Using PBEsol in VASP, we search for the pressure at which the mean nearest-neighbour distance of SrTi2PbO6 (I-42m) lies within 0.003 Å of 2.083 Å. We are restricted to the settings 0, 4, 8, 12 and 16 GPa, and no other runs can be performed.

We begin at 0 GPa and obtain 2.097 Å. So far the value is too high. Since pressure usually brings the atoms closer together, the next setting should lie on the side that corrects this, and we therefore try 8 GPa, which gives 2.067 Å. A straight line through the last two runs reaches the target at about 3.7 GPa. The nearest available setting is 4 GPa, and it gives 2.081 Å. This is within the tolerance of the target, so the search ends here.